This search addresses the share of Se replaced by Te at which ZrSeS (single layer) attains a lattice parameter a of 3.760 Å (tolerance 0.003 Å), using GPAW at the PBE level. Only the settings 0, 25, 50 and 75 % were accessible to the calculations.

The search is started at 75 %, where 3.796 Å is obtained. The value from the first run at an extreme setting was found to be too high, which left settings on one side only. 50 % was taken next and gave 3.780 Å. A linear estimate from the last two runs places the target near 19 %, so the closest available setting, 25 %, is used next and yields 3.758 Å. The result falls within the tolerance, and the search was terminated at this point.